Which biaxial strain in the (111) plane gives GaAs (zinc blende) a mean nearest-neighbour distance of 2.437 Å, to within 0.005 Å? Runs with r2SCAN+rVV10 in VASP 6.6.1 settle the question. You can run the calculation only at -4.5, -3, -1.5 and 0 %.

You start at 0 % and obtain 2.446 Å.

The current value is too high. From physics we know that stretching a crystal usually moves its atoms apart, so -1.5 % is the sensible next choice. It yields 2.423 Å. The target of 2.437 Å lies between the results for -1.5 % and 0 %, which are neighbours among the available settings. Neither result falls within the tolerance, so the search ends without a match. The closest is 0 % with 2.446 Å, and linear interpolation puts the target at about -0.6 %.